Search over thickness of a hydrogen-capped film with (001) faces for the minimum direct gap of Ge (diamond)

Ge (diamond), minimum direct gap. Want 1.41 eV, within 0.04 eV. Will scan thickness of a hydrogen-capped film with (001) faces. PBEsol calculations in VASP. We can compute at 5.7, 7.1, 8.5 and 10 Å and at no other settings.

At 5.7 Å the value is 1.79 eV. The first run used the setting at one end of the range. Its value was too high. Only settings on one side are left, so 7.1 Å is next. It gives 1.44 eV. The result is within the tolerance. The search is finished after two runs.